A search among crystals of four elements for a target elastic constant C44

The aim is to identify which of 10 crystals of four elements has an elastic constant C44 of 115.18 GPa, to within 4.00 GPa. The elastic constant C44 is calculated with PET-OMat-S in UPET 0.3.1, one candidate at a time. Previous calculations have established the mean nearest-neighbour distance of each candidate. The table below presents these values.

```
candidate   structure  mean nearest-neighbour distance (Å)
ZnPb2SeS2       P-3m1                                2.837
YSc2Al2N5         R3m                                2.189
HfAl2W3C2        P3m1                                2.310
MnInNiIr        F-43m                                2.690
GaTlFe2Co4       R-3m                                2.443
SrTiNi2Sb2        R3m                                2.563
SrMg2AsP         P3m1                                2.752
TiAl5WMo       P4/mmm                                2.722
Al3CoNiAg        P3m1                                2.496
Mg5CdTe5Se       P31m                                2.735
```

As earlier results for crystals of four elements show, those with a larger mean nearest-neighbour distance mostly have a lower elastic constant C44, and this relationship informs the order in which candidates are examined.

The first candidate is GaTlFe2Co4, with an elastic constant C44 of 58.30 GPa.

To raise the result, a candidate with a smaller mean nearest-neighbour distance is selected, namely YSc2Al2N5 (2.189 Å). It yields 115.81 GPa.

This crystal is therefore the one that was sought, and the search ends after two runs.